The question here is at which biaxial strain in the (001) plane the density of CdHgSeS (Pmm2) reaches 6.54 g/cm³, within 0.02 g/cm³, and we answer it with Stillinger-Weber calculations in LAMMPS 22 Jul 2025. We're limited here, because the only settings available for a run are 0, +1.2, +2.4 and +3.6 %.

We start at 0 %, which gives 6.67 g/cm³. What we have so far is too high. Physics helps here: stretching a crystal usually lowers its density. Following that, the next setting is +2.4 %, and it gives 6.51 g/cm³. The target is somewhere between 0 % and +2.4 %. We pick +1.2 %, which lies between them, and that gives 6.59 g/cm³. The target of 6.54 g/cm³ lies between the results for the neighbouring settings +1.2 % and +2.4 %, and since there is nothing available between them and neither result is within the tolerance, no setting meets the target. The closest is +2.4 %, with 6.51 g/cm³. A straight line between the two would hit the target at about +1.9 %.